### Which of the crystals that contain silicon has the wanted minimum direct gap

The question is which of the 13 crystals that contain silicon reaches a minimum direct gap of 7.187 eV within 0.300 eV. Each candidate gets its own calculation with r2SCAN0 in VASP. The structures were relaxed with PBEsol before these calculations.

For all candidates the mean atomic mass is known in advance.

| candidate | mean atomic mass (u) |
|---|---|
| SnSiO4 (I4_1md) | 35.1 |
| Si2CO6 (C2) | 18.2 |
| HfSiO4 (I4_1md) | 45.1 |
| Ti2Pt2SiGe (P-4m2) | 97.8 |
| TiSi2O6 (C2) | 22.2 |
| Cs2SiTe4 (P-1) | 114.9 |
| TiSiC2 (R3m) | 25.0 |
| ZrHfSiO6 (P2) | 43.8 |
| SiGe7 (P3m1) | 67.1 |
| SiO2 (P4_2/mnm) | 20.0 |
| SiGe (P3m1) | 50.4 |
| LaScSi2O7 (C2) | 32.0 |
| SiGeO4 (I4_1md) | 27.5 |

In crystals that contain silicon, mean atomic mass and minimum direct gap mostly move in opposite directions, according to earlier results. So a higher mean atomic mass points to a smaller minimum direct gap. This guides the choice. The first candidate is HfSiO4. Its minimum direct gap comes out at 6.253 eV. The result lies below the target. Next is SnSiO4, with a lower mean atomic mass of 35.1 u. It gives 5.558 eV. SnSiO4 moved the result the wrong way despite its mean atomic mass. The mean atomic mass does not decide everything. The search continues. As the result is too low, SiO2 is chosen next, its mean atomic mass of 20.0 u being lower. It produces 8.886 eV. The linear estimate from the last two results is a mean atomic mass of about 27.7 u. Among the remaining candidates, SiGeO4 is nearest, with 27.5 u. The result is 6.377 eV. By a straight line through the last two results, the target lies near a mean atomic mass of 25.1 u. TiSiC2 comes closest among the rest (25.0 u) and gives 3.111 eV. This is a step away from the target, contrary to the rule of thumb. The mean atomic mass of TiSiC2 did not predict it well. The search continues. With the result too low, TiSi2O6 is chosen next for its lower mean atomic mass of 22.2 u. It gives 7.329 eV. This crystal meets the target of 7.187 eV. The search stops here.